# Biaxial strain in the (0001) plane as a control on the volume per atom of MgZn3O4 (P3m1)

Calculations with PET-OMat-S+D3(BJ) in UPET 0.3.1 are used to determine the biaxial strain in the (0001) plane at which MgZn3O4 (P3m1) has a volume per atom of 11.6 Å³, to within 0.1 Å³. It should be kept in mind that the calculations were restricted to -3.6, -2.4, -1.2 and 0 %.

A first calculation at 0 % gives a value of 12.1 Å³. The current value is too high, and the physics offers a clear guide here: stretching a crystal usually gives it more volume. Following this, the search turns to -2.4 %, where the value is 11.8 Å³. The last two runs, joined by a straight line, point to roughly -4.0 %. At -3.6 %, the closest setting available, the value is 11.6 Å³. This meets the target of 11.6 Å³ within the tolerance, which concludes the search after three runs.